Target: a maximum zone-centre phonon frequency without LO shift of 451.60 cm⁻¹ within 10.00 cm⁻¹. Candidates: 8 crystals of three elements. Calculations: MACE-MPA-0, MACE 0.3.16, one at a time. Candidates and their known mean atomic mass:

```
candidate	mean atomic mass (u)
BeAl2Ni3 (Cmmm)	39.84
Sn2Te3S (R-3m)	108.71
TaNbW3 (I4mm)	165.08
Sn3Te2S (P-3m1)	107.23
Hf5CrN6 (P4/mmm)	85.71
Y2Ti4O9 (R3)	34.22
Ti6CuIr (Pm-3)	67.87
TiAlCu2 (P4mm)	50.49
```

Earlier results for crystals of three elements show that those with a higher mean atomic mass mostly have a lower maximum zone-centre phonon frequency without LO shift. This guides the choice among the candidates.

First candidate: Ti6CuIr, with a maximum zone-centre phonon frequency without LO shift of 269.32 cm⁻¹.

Since the last result is too low, the next candidate has a lower mean atomic mass: Y2Ti4O9, at 34.22 u, giving 465.58 cm⁻¹.

The linear estimate for the mean atomic mass is about 36.62 u, and of the remaining candidates BeAl2Ni3 comes nearest, with 39.84 u. It gives 448.05 cm⁻¹.

This crystal is the one sought, and the search ends.